The question addressed here is which of 13 crystals that contain gallium reaches a maximum zone-centre phonon frequency without LO shift of 193 cm⁻¹, with a tolerance of 20 cm⁻¹. It is answered by calculating the maximum zone-centre phonon frequency without LO shift with PET-MAD-S 1.6 in UPET 0.3.1, candidate by candidate.

Earlier calculations provide the mean nearest-neighbour distance for every candidate, as given in the following table.

| candidate | mean nearest-neighbour distance (Å) |
|---|---|
| KMg2Ga (F-43m) | 3.2322 |
| AlGaAg6F12 (R-3m) | 2.0299 |
| ScAlGaN3 (I4mm) | 2.0194 |
| Ga2TeS2 (I4/mmm) | 2.6960 |
| Ga4In2As5P (Pm) | 2.4501 |
| Ga2S3 (R-3c) | 2.3834 |
| YGaInN3 (Imm2) | 2.2046 |
| AlGaIn4As6 (P3m1) | 2.5464 |
| Al2GaPN2 (Cm) | 1.9864 |
| Ga5As2P2N (R3m) | 2.2618 |
| AlGa2As2P (I-4m2) | 2.4146 |
| Ga2InSb3 (I-4m2) | 2.6958 |
| VGaO4 (Cmmm) | 1.8750 |

Previous results for crystals that contain gallium suggest that the maximum zone-centre phonon frequency without LO shift is mostly lower when the mean nearest-neighbour distance is larger, and the candidates are chosen accordingly. For the first candidate, ScAlGaN3, the calculation yields 745 cm⁻¹. Too high, so KMg2Ga is tried next, with a larger mean nearest-neighbour distance of 3.2322 Å. Its result is 191 cm⁻¹. This is close enough to the target of 193 cm⁻¹, and the search concludes with this crystal after two runs.